**Screening films with (10-10) faces for a target ionisation energy**

Sought is the one among 10 films with (10-10) faces whose ionisation energy equals 4.57 eV within 0.07 eV. Each candidate is calculated in turn with PBEsol using GPAW.

Known values of band gap, from earlier calculations, are collected in the table below for all candidates.

```json
[
  {"candidate": "Cd3Hg3TeSe2S3(10-10)", "crystal structure": "P31m", "film": "12.8 Å", "band gap (eV)": 0.781},
  {"candidate": "Al3In3SbAs3P2(10-10)", "crystal structure": "P31m", "film": "18.6 Å", "band gap (eV)": 0.989},
  {"candidate": "CdSe(10-10)", "crystal structure": "wurtzite", "film": "7.4 Å", "band gap (eV)": 1.310},
  {"candidate": "AgCl(10-10)", "crystal structure": "wurtzite", "film": "14.6 Å", "band gap (eV)": 1.403},
  {"candidate": "Sc2InN3(10-10)", "crystal structure": "P-3m1", "film": "8.4 Å", "band gap (eV)": 0.262},
  {"candidate": "LuF3(10-10)", "crystal structure": "P-3m1", "film": "13.4 Å", "band gap (eV)": 6.596},
  {"candidate": "BN(10-10)", "crystal structure": "–", "film": "9 Å, B at the surface", "band gap (eV)": 3.699},
  {"candidate": "Rb2LiRhCl6(10-10)", "crystal structure": "P-3m1", "film": "6.0 Å", "band gap (eV)": 1.670},
  {"candidate": "Ba3ICl5(10-10)", "crystal structure": "–", "film": "14 Å, I at the surface", "band gap (eV)": 3.510},
  {"candidate": "InAs(10-10)", "crystal structure": "wurtzite", "film": "7.5 Å", "band gap (eV)": 0.808}
]
```

Since earlier results for films with (10-10) faces show a higher ionisation energy mostly where the band gap is larger, the candidates are chosen with this in mind.

First comes AgCl(10-10), whose ionisation energy comes out as 6.37 eV. For Sc2InN3(10-10), chosen for its smaller band gap of 0.262 eV after a result that was too high, the calculation gives 3.72 eV. From a linear estimate through the last two results, the target lies near a band gap of 0.628 eV. The closest remaining candidate is Cd3Hg3TeSe2S3(10-10), at 0.781 eV, which gives 5.54 eV. Search outcome: the results so far and the rule guiding the search indicate that the wanted crystal should have a band gap between 0.262 eV and 0.781 eV. None of the untried candidates falls in that range. The closest value found was that of Sc2InN3(10-10), at 3.72 eV, after three runs.